At which biaxial strain in the (100) plane does the minimum direct gap of Si2GeO6 (C222) come to 4.305 eV, within 0.020 eV? LDA calculations in CP2K were used to find out. All calculations used structures previously relaxed at the PBEsol level. The calculations could be set up at -2, -1, 0, +1 and +2 % and at no other settings.

At 0 %, the initial run yielded 4.590 eV. The first value was above the target. A probe at +1 % was made next and yielded 4.458 eV. A linear estimate from the last two results put the target at about +2.2 %. The run was made at +2 %, the closest setting, and gave 4.307 eV. This was within the tolerance, and the search ended after three runs.